Determination of the strain along [1-100] under uniaxial stress at which YScAlN3 (P3m1) attains a prescribed volume per atom

For YScAlN3 (P3m1), the strain along [1-100] under uniaxial stress is sought at which a volume per atom of 11.51 Å³ is obtained, with a tolerance of 0.01 Å³. All runs were carried out with PBE in Quantum ESPRESSO. The settings accessible to the calculations are restricted to -0.8, 0, +0.8 and +1.6 %.

At +0.8 %, a value of 11.60 Å³ is obtained.

Because stretching a crystal usually gives it more volume, and the current value is too high, the search was moved to -0.8 %. There, 11.51 Å³ was obtained.

This is within the tolerance of the target, 11.51 Å³, and the search was ended after two runs.